# Crystals that contain vanadium: selection by formation energy

Among 11 crystals that contain vanadium, a crystal is sought whose formation energy equals -1.16 eV/atom, within 0.10 eV/atom. Each candidate is calculated in turn with PBEsol in VASP. Earlier calculations give the mean nearest-neighbour distance of each candidate, as listed below.

```
candidate         structure  mean nearest-neighbour distance (Å)
Li2VSeS                Cmm2                                2.414
VGe3                  Pm-3n                                2.578
TaNbV4                F-43m                                2.639
Ti4VN5                 R-3m                                2.084
TaVBe2C2              P-6m2                                1.960
TiVO4                P2_1/m                                1.789
Mg2VFeO6             P4/mmm                                1.957
ZrVB4                  Immm                                1.976
CeVO3      cubic perovskite                                2.064
Zr2VW3                 Cmmm                                2.683
TaVO4                 P-4m2                                1.986
```

Guided by earlier results for crystals that contain vanadium, in which a larger mean nearest-neighbour distance mostly came with a higher formation energy, the search picks its candidates accordingly.

The first candidate is TiVO4, with a calculated formation energy of -2.75 eV/atom. A larger mean nearest-neighbour distance is needed after this low result, and Ti4VN5, at 2.084 Å, is calculated next, giving -1.80 eV/atom. The value is below the target. Moving to a larger mean nearest-neighbour distance, the search turns to VGe3 (2.578 Å), which gives 0.15 eV/atom. Too high a result leads to Li2VSeS, a candidate with a smaller mean nearest-neighbour distance (2.414 Å). The calculation gives -0.81 eV/atom. The search ended without a match. Based on the results gathered and the rule that guided the search, the wanted crystal was expected to have a mean nearest-neighbour distance between 2.084 Å and 2.414 Å, yet none of the untried candidates fell within that range. The closest result was that of Li2VSeS, at -0.81 eV/atom.